We want the maximum zone-centre phonon frequency without LO shift of VMoN2 (P-6m2) to come to 663 cm⁻¹, give or take 2 cm⁻¹, by changing the biaxial strain in the (0001) plane. Each run is a calculation with PBEsol in the unnamed code. Only the following settings are available for runs: -1, 0, +1 and +2 %.

At 0 %, the starting point, the result is 647 cm⁻¹. This is too low, and one run cannot tell us which way to go. A second run at +2 % gives 619 cm⁻¹. The linear estimate from the last two runs is about -1.1 %. The nearest setting we can use is -1 %, and it yields 662 cm⁻¹. Since this is within the tolerance, the search is finished after three runs.

It helps to see all the runs together. The table gives them in the order in which they were done.

```
strain (%)  max. phonon at Γ, no LO shift (cm⁻¹)
0                                            647
2                                            619
-1                                           662
```